Which of 12 crystals of space group P3m1 has a minimum direct gap of 0.739 eV, within 0.040 eV? Minimum direct gap is calculated one candidate at a time with PW91 in VASP 6.6.1. Geometries come from an earlier relaxation with PBEsol. Each candidate with its known mean atomic mass:

| candidate | mean atomic mass (u) |
|---|---|
| In3AsP2 | 80.2 |
| ScAlIn4N6 | 51.3 |
| Si5Ge3 | 44.8 |
| Al3SbAs2 | 58.8 |
| ZnCd7S8 | 69.3 |
| ScAlAsN | 40.2 |
| CdHgS2 | 94.3 |
| AlGaIn4N6 | 53.3 |
| Zn5CdTe5S | 92.4 |
| CaMg2BiAs | 74.5 |
| ZnCd3Se4 | 89.8 |
| Pb3TeSeS | 143.4 |

The choice is guided by earlier results for crystals of space group P3m1: where the mean atomic mass is higher, the minimum direct gap is mostly smaller. First candidate: Pb3TeSeS, minimum direct gap 0.418 eV. That is too low, so the next candidate has a lower mean atomic mass: CdHgS2, with 94.3 u. It gives 0.264 eV. CdHgS2 moved away from the target, against the rule of thumb, so mean atomic mass is not all that counts. The search continues. With the value below the target, Al3SbAs2 is chosen for its lower mean atomic mass of 58.8 u. Its result is 0.753 eV. It is within tolerance, so this is the crystal sought.